Among 9 crystals that contain tungsten, we are looking for one with a density of states near the Fermi level of 0.44 states/eV per atom, within 0.01 states/eV per atom. We compute the density of states near the Fermi level for one crystal after another, using LDA in FLEUR. One thing to keep in mind is that the structures were relaxed with r2SCAN+D3(BJ) before these calculations were done. The table below gives the mean atomic mass of each candidate, which we know in advance.

```
candidate  structure  mean atomic mass (u)
NbWTe2Se2       P3m1                114.98
TaWMoS6         P3m1                 72.57
TaWTe2Se2       P3m1                129.66
ReWSe2S2       P-6m2                 98.69
ReWTe2Se2       P3m1                130.53
ReWS4          P-6m2                 83.05
TaWSe2S2        P3m1                 97.81
WSnS4             Cm                 71.80
ReWS4             Cm                 83.05
```

Earlier results for crystals that contain tungsten show that those with a higher mean atomic mass mostly have a higher density of states near the Fermi level, and we use this to guide the choice.

We begin with TaWTe2Se2. The calculation gives 0.52 states/eV per atom.

The result exceeds the target, so a lower mean atomic mass is needed. NbWTe2Se2 has 114.98 u and gives 0.56 states/eV per atom.

With NbWTe2Se2 we actually got further from the target, which the rule of thumb didn't predict. Clearly the mean atomic mass doesn't decide everything. Because the value is above the target, we look for a lower mean atomic mass and take TaWSe2S2 (97.81 u). Its result is 0.43 states/eV per atom.

This is the one, so we stop the search here.